# Target mean nearest-neighbour distance of Cs2SnI6 (Fm-3m): scan over share of I replaced by Cl

Calculations with PET-OMat-S in UPET 0.3.1 were run for Cs2SnI6 (Fm-3m) to find the share of I replaced by Cl giving a mean nearest-neighbour distance of 3.214 Å, within 0.020 Å. Runs could be carried out only at 0, 33.3, 50, 83.3 and 100 %.

We started at 100 %, which gave 2.773 Å.

The opening run sat at one end of the range of settings, and its result was too low. That left settings on one side only, and the run at 50 % that followed gave 2.968 Å.

The result improved but still missed the target, so the search moved further, to 33.3 %, giving 3.040 Å.

Going further in the same direction, we ran the calculation at 0 % and obtained 3.213 Å.

This met the requirement, and no further runs were made.